## Selecting among crystals that contain magnesium by maximum zone-centre phonon frequency without LO shift

Calculations with r2SCAN in VASP are run on one candidate at a time to find which of 16 crystals that contain magnesium has a maximum zone-centre phonon frequency without LO shift of 393.0 cm⁻¹, within 20.0 cm⁻¹.

Before any calculation of the target property, the mean atomic mass of every candidate was already available, as listed below.

```
candidate,mean atomic mass (u)
MgGeN2 (P3m1),31.2
MgHgO2 (R-3m),64.2
Mg4PBr5 (P-62m),52.8
MgBePb2As4 (I-4),93.4
MgScGaO4 (R3m),29.0
Mg2TeSe (R3m),63.8
MgSnN2 (R3m),42.8
MgAlHC (P4/mmm),16.1
Mg6Te5Se (Cmmm),71.9
MgCd (CsCl type),68.4
MgCuP (P4/nmm),39.6
MgSn2Se2S (P-3m1),75.3
MgTiN2 (I-42d),25.0
MgHgTeSe (P3m1),107.9
MgCr2S4 (spinel),36.6
Mg2TeSe (P3m1),63.8
```

For crystals that contain magnesium, earlier results show that the mean atomic mass and the maximum zone-centre phonon frequency without LO shift mostly move in opposite directions, with a higher mean atomic mass usually meaning a lower maximum zone-centre phonon frequency without LO shift. This pattern guided which candidates were tried.

Calculating Mg6Te5Se first yields a maximum zone-centre phonon frequency without LO shift of 213.8 cm⁻¹.

Being below the target, this calls for a lower mean atomic mass. The next candidate is therefore Mg4PBr5, whose mean atomic mass of 52.8 u leads to 385.8 cm⁻¹.

That result matches the target of 393.0 cm⁻¹, so this crystal is the one that was sought.